Searching crystals that contain indium for a given band gap

The question is which of 16 crystals that contain indium has a band gap of 3.874 eV, within 0.100 eV. The band gap is calculated for one candidate at a time with HSE06@PBE in GPAW. For the structures themselves, a relaxation with PBE was done first, and these calculations start from it. The table below lists the mean atomic mass of each candidate, which is known in advance.

| candidate | structure | mean atomic mass (u) |
|---|---|---|
| AlIn5N6 | R3 | 57.1 |
| GaInBi2O6 | P-6m2 | 69.8 |
| Ga3InN4 | P3m1 | 47.5 |
| Al5InN6 | P31m | 27.8 |
| Zn2Al3InO8 | Cm | 32.5 |
| Al3InSb4 | Amm2 | 85.4 |
| NbInPb2O6 | P4/mmm | 71.8 |
| AlGa3In2As5P | P1 | 72.6 |
| Ga3InP4 | Cm | 56.0 |
| Cs2NaInF6 | Fm-3m | 51.8 |
| In3B5N8 | C2 | 31.9 |
| InHgAsS3 | Cc | 81.1 |
| AlGaIn2S6 | P-6m2 | 51.9 |
| Al2GaIn3AsP5 | Cm | 58.2 |
| InGaZnO4 | R3m | 44.8 |
| Ga2In3As2P3 | Imm2 | 72.7 |

For crystals that contain indium, earlier results show that those with a higher mean atomic mass mostly have a smaller band gap. That helps decide which candidate to try next.

Starting with NbInPb2O6, the calculated band gap is 2.920 eV. Too low, so the next choice is Al2GaIn3AsP5, whose mean atomic mass is lower at 58.2 u. The result is 1.656 eV. With Al2GaIn3AsP5 the value went the wrong way, contrary to the expected trend. The mean atomic mass clearly does not determine everything. Since the result is too low, I moved to a crystal with a lower mean atomic mass, namely Zn2Al3InO8 (32.5 u), which gives 3.912 eV. This crystal matches the target within tolerance, which ends the search.